## Crystals that contain arsenic: picking one by its band gap

Which of these 14 crystals that contain arsenic has a band gap of 4.7 eV, within 0.2 eV? We find out by running AM05 in SIESTA on one candidate at a time. The geometry comes from another method: we relax each crystal structure with PBEsol before computing anything else.

We start with what we have, the mean atomic mass of every candidate:

```
candidate      structure  mean atomic mass (u)
GaAlAs2            F-43m                 61.64
CdAs2O6            P-31m                 39.81
Al2Ga3InAs4N2         Cm                 58.80
Al3Ga3AsP5            Cm                 43.33
Ca3Ag3As2P            P3                 69.41
Ca3Ag3As2P         P-62m                 69.41
AlGa3In2As6         P3m1                 76.28
Ga2AsP                Cm                 61.34
Mn2AsP            Pmc2_1                 53.94
RbKAs2F12            P-1                 31.40
Ni3As           P6_3/mmc                 62.75
MgTiAs2S6             R3                 41.44
KTlAs2F12            P-1                 38.83
FeAs           NiAs type                 65.38
```

Earlier results for crystals that contain arsenic show that those with a higher mean atomic mass mostly have a smaller band gap. We use that to pick which candidate to try.

First up is Al3Ga3AsP5. It comes out at 1.4 eV. The result is below the target, so we go for a lower mean atomic mass. With RbKAs2F12, at 31.40 u, we get 5.1 eV. That lands too high. We choose KTlAs2F12, which has a higher mean atomic mass of 38.83 u, and get 4.7 eV. That matches what we want, so this crystal is our answer.